Among 10 crystals that contain aluminium we look for a crystal whose minimum direct gap is 1.47 eV to within 0.05 eV. Each candidate is calculated separately with PBE, using PySCF 2.15.1. The structures were not relaxed with the method used here but were obtained earlier with PBEsol.

The mean atomic mass of each candidate is known beforehand. The values are:

```
candidate   structure  mean atomic mass (u)
ScAlInN3         P3m1                 38.13
Al2AsP           P3m1                 39.96
AlGa3In2P6       P3m1                 54.30
Al3AsP2          Imm2                 36.30
AlIn2As3           Cc                 80.23
Al6SbAs2P3         C2                 43.87
Al5AsP4           I-4                 33.37
InAlN2         Pmc2_1                 42.45
Al2CO           P-6m2                 20.49
Al2CuAgSe4        I-4                 67.66
```

For crystals that contain aluminium, earlier results suggest that a higher mean atomic mass usually comes with a smaller minimum direct gap, so the choice follows that trend.

The search begins with Al2CuAgSe4, and the result is 1.02 eV.

The last value is too low. Choosing a lower mean atomic mass leads to Al6SbAs2P3, with a mean atomic mass of 43.87 u, which gives 1.20 eV.

The value is too low. Moving to a lower mean atomic mass, we calculate Al3AsP2, whose mean atomic mass is 36.30 u, and obtain 1.62 eV.

A linear estimate places the target near a mean atomic mass of 39.00 u. The next candidate is ScAlInN3 (38.13 u), the closest of those remaining, with a result of 2.28 eV.

The result for ScAlInN3 moved away from the target, contrary to the rule of thumb. The mean atomic mass is therefore not all that determines the result. The search continues. A candidate with a higher mean atomic mass should bring the value down. The next one is InAlN2, whose mean atomic mass is 42.45 u, and it gives 1.45 eV.

This matches the target of 1.47 eV within the tolerance. The crystal sought has been found.